In this example, the question is at which strain along [0001] under uniaxial stress the uniaxial stress of Zn4TeSeS2 (P3m1) reaches -1.2 GPa, within 0.2 GPa. To answer it, we run calculations with PBEsol in GPAW. Before you choose, check which settings are available. The calculations exist only for -2, -1, +1 and +2 %.

Our first try is at +1 %, and it gives 1.1 GPa.

So far the value is too high. Since more stretching needs more tensile stress, the next setting should lie on the side this points to, so we try -1 %. It gives -1.1 GPa. Here the result matches the target of -1.2 GPa within the tolerance, and the search ends.